Calculations with MACE at the MACE-MPA-0 level were carried out candidate by candidate to find which of 11 crystals that contain ruthenium has a density of 5.14 g/cm³ within 0.20 g/cm³. Each candidate's mean atomic mass, known in advance, is listed below.

```json
[
  {"candidate": "Hf2VRu", "structure": "P4/mmm", "mean atomic mass (u)": 127.2},
  {"candidate": "CoRu2", "structure": "CdI2 type", "mean atomic mass (u)": 87.0},
  {"candidate": "TiRuBi2O6", "structure": "R-3m", "mean atomic mass (u)": 66.3},
  {"candidate": "Co2Ni2RuSi10", "structure": "Imm2", "mean atomic mass (u)": 41.1},
  {"candidate": "VRu3", "structure": "Cu3Au type", "mean atomic mass (u)": 88.5},
  {"candidate": "RuMo3N4", "structure": "P-6m2", "mean atomic mass (u)": 55.6},
  {"candidate": "IrRuO4", "structure": "Cmmm", "mean atomic mass (u)": 59.5},
  {"candidate": "ZrRuP", "structure": "P-62m", "mean atomic mass (u)": 74.4},
  {"candidate": "Ni2Pt3Ru5", "structure": "P2/m", "mean atomic mass (u)": 120.8},
  {"candidate": "BaSr2Ru3O9", "structure": "Cmmm", "mean atomic mass (u)": 50.7},
  {"candidate": "Ru8SiGe7", "structure": "R3", "mean atomic mass (u)": 84.1}
]
```

The choice among the candidates is guided by earlier results for crystals that contain ruthenium, in which a higher mean atomic mass mostly came with a higher density.

Calculated first, BaSr2Ru3O9 has a density of 6.53 g/cm³.

With the result above the target, we turned to Co2Ni2RuSi10, whose mean atomic mass of 41.1 u is lower, and found 5.04 g/cm³.

The search therefore ends with this crystal, which is the one that was sought.